### Biaxial strain in the (100) plane needed for a given density in WMoO6 (I4/mmm)

We search for the biaxial strain in the (100) plane that brings the density of WMoO6 (I4/mmm) to 5.372 g/cm³. The tolerance is 0.010 g/cm³. All runs use SevenNet-l3i5 in SevenNet 0.13.0. Calculations can be done for -1.5, -0.75, 0, +0.75 and +1.5 % and for no other setting.

At 0 %, the first run yields 5.442 g/cm³. The current value is too high. The next setting follows from physics, because stretching a crystal usually lowers its density. We choose +1.5 %. It yields 5.345 g/cm³. Drawing a straight line through the last two results gives about +1.08 %. The nearest setting we can use is +0.75 %. There the value is 5.393 g/cm³. Neither +0.75 % nor +1.5 % gives a result within the tolerance. Their results lie on either side of 5.372 g/cm³. Of the two, +0.75 % comes closer, with 5.393 g/cm³. A straight line through both results meets the target at about +1.08 %.

The runs appear below in the order in which they were carried out.

```json
[
  {"strain (%)": 0, "density (g/cm³)": 5.442},
  {"strain (%)": 1.5, "density (g/cm³)": 5.345},
  {"strain (%)": 0.75, "density (g/cm³)": 5.393}
]
```